### Finding the pressure at which LiZnPS4 (I-4) reaches a chosen volume per atom

Calculations with PET-OMat-S in UPET are used to find out which pressure brings the volume per atom of LiZnPS4 (I-4) to 20.74 Å³, to within 0.06 Å³. It should be kept in mind that runs are possible only at 0, 0.5, 1 and 2 GPa.

A first run is made at 0 GPa, and it gives 21.98 Å³. At this stage the value is too high. Since pressure lowers the volume per atom, the search moved to 1 GPa, and the calculation there gave 21.29 Å³. A straight line through the last two runs reaches the target at about 1.80 GPa. The nearest setting available is 2 GPa, which gives 20.71 Å³. The result is within the tolerance, so the search is complete after three runs.